Question: which of 11 crystals of space group F-43m that contain tin reaches a maximum zone-centre phonon frequency without LO shift of 344.84 cm⁻¹, within 4.00 cm⁻¹? Candidates are taken one by one and calculated with r2SCAN in GPAW 26.7.0.

The volume per atom of each candidate is known from earlier calculations:

```
candidate  volume per atom (Å³)
LiMgPtSn                  16.78
LiMgPdSn                  16.91
Li2AuSn                   17.12
LiCdPtSn                  17.55
LiMgAgSn                  18.70
Li2AgSn                   17.59
LiMgAuSn                  18.27
Li2CuSn                   15.44
LiCdAuSn                  19.21
Sc2CuSn                   19.91
LiInPtSn                  18.13
```

In previous results for crystals of space group F-43m that contain tin, the maximum zone-centre phonon frequency without LO shift is mostly lower when the volume per atom is larger. That trend guides which candidate to try.

1. First calculated: LiCdPtSn, giving 298.74 cm⁻¹.
2. Since the value lies below the target, we take LiMgPtSn, whose volume per atom is smaller at 16.78 Å³. Its result is 343.63 cm⁻¹.

Since this lies within the tolerance, the search ends with this crystal.